I am looking for the pressure at which the lattice parameter c of TaCoRhRu (Pmmm) comes to 3.837 Å (within 0.002 Å), using PBE in GPAW. For this question I am limited to the settings 0, 2.5, 5 and 7.5 GPa, and I cannot place runs between them.

My first calculation was at 0 GPa. The result is 3.863 Å. The value so far was too high. Since pressure usually shortens the lattice parameters, I moved to 5 GPa, on the side this points to, and obtained 3.838 Å. This meets the target within the tolerance, so I concluded the search after two runs.